### Finding the biaxial strain in the (001) plane for a target maximum zone-centre phonon frequency without LO shift in MgZn2HgSe4 (Pmm2)

The task is to find the biaxial strain in the (001) plane that gives MgZn2HgSe4 (Pmm2) a maximum zone-centre phonon frequency without LO shift of 297.5 cm⁻¹. The result may differ from the target by 0.5 cm⁻¹. Each run uses PBE in VASP. We can run calculations at the following settings only: -1, -0.5, 0, +0.5 and +1 %.

We begin with a run at 0 %. This gives 292.7 cm⁻¹.

The first value lies below the target. One run cannot tell which way to move. A second run at +1 % gives 287.5 cm⁻¹.

A straight line through the two latest runs suggests about -0.92 %. The run is made at -1 %, the closest available setting. It gives 297.8 cm⁻¹.

The result lies within the tolerance. The search took three runs in total.